### Search over pressure for a wanted maximum zone-centre phonon frequency without LO shift of TiAl (P4/mmm)

Calculations with PBEsol in Quantum ESPRESSO determine the pressure that brings the maximum zone-centre phonon frequency without LO shift of TiAl (P4/mmm) to 339.89 cm⁻¹ within 2.00 cm⁻¹. Calculations can be run at 0, 3, 6 and 9 GPa and at no other settings.

At 0 GPa: 312.17 cm⁻¹. The first run used the extreme setting, and its value was too low, so only settings on one side remain. Next is 3 GPa, giving 326.48 cm⁻¹. The last two runs, joined by a straight line, put the target near 5.8 GPa. At 6 GPa, the closest setting available: 340.38 cm⁻¹. The search is complete after three runs, as this result lies within tolerance.